**A target formation energy among crystals of space group Pmm2 that contain selenium**

Which of these 8 crystals of space group Pmm2 that contain selenium reaches a formation energy of -0.6887 eV/atom, within 0.0200 eV/atom? We find out by running r2SCAN in the unnamed plane-wave code on one candidate after another.

Each candidate's mean atomic mass is known in advance, and the table lists it.

| candidate | mean atomic mass (u) |
|---|---|
| Pb6Te3Se2S | 151.33 |
| Zn4SeS3 | 54.58 |
| Zn3CdSe4 | 78.05 |
| MgZn2Se3 | 65.33 |
| Hg4SeS3 | 122.19 |
| W3SeO12 | 51.40 |
| Cd4SeS3 | 78.10 |
| ZnCdSeS | 72.21 |

Earlier results give a guide for crystals of space group Pmm2 that contain selenium: when the mean atomic mass is higher, the formation energy is mostly higher as well.

We begin with MgZn2Se3, which gives -1.0407 eV/atom.

That is too low, so next we take a crystal with a higher mean atomic mass: Zn3CdSe4, whose mean atomic mass is 78.05 u. It gives -0.8155 eV/atom.

A linear estimate from the last two results points to a mean atomic mass of roughly 85.21 u. The closest remaining candidate is Cd4SeS3, at 78.10 u, which gives -0.8065 eV/atom.

Since the result is below the target, we pick Hg4SeS3, with a higher mean atomic mass of 122.19 u. Result: -0.2314 eV/atom.

Let's close this search. Our rule and the runs so far tell us the right crystal should sit between 78.10 u and 122.19 u in mean atomic mass. There is no remaining candidate in that interval. Of everything we computed, Cd4SeS3 came closest, with -0.8065 eV/atom.